Which of 14 crystals of space group R3m has a volume per atom of 21.6 Å³, within 0.7 Å³? The volume per atom is calculated with r2SCAN in the unnamed plane-wave code, one candidate at a time. The candidates and their known mean atomic masses:

| candidate | mean atomic mass (u) |
|---|---|
| Al4Sb2PN | 49.55 |
| Ti3AlRu8 | 81.60 |
| AlIn4Sb3P2 | 91.35 |
| K2HN | 23.30 |
| Zn2Cd3Te3S2 | 91.49 |
| MgHgTeSe | 107.87 |
| Al5As2P2N | 36.07 |
| FeCo3Ni3 | 58.39 |
| Si3Ge | 39.22 |
| FeNiRu2Si8 | 45.11 |
| BePbAsP | 80.53 |
| Al3GaInN5 | 33.55 |
| Si2Ge2Sn | 64.03 |
| ZrTiGe | 70.57 |

For crystals of space group R3m, earlier results link a higher mean atomic mass to a larger volume per atom in most cases. Candidates are chosen with this in mind.

1. The search starts with Zn2Cd3Te3S2, which gives 28.5 Å³.
2. Since the value is above the target, the search moves to a lower mean atomic mass. Si2Ge2Sn, at 64.03 u, yields 24.0 Å³.
3. A straight line through the two latest results gives a mean atomic mass of about 49.38 u. Al4Sb2PN comes nearest with 49.55 u, and its result is 22.0 Å³.

With this result inside the tolerance, the crystal is identified and the search is complete after three runs.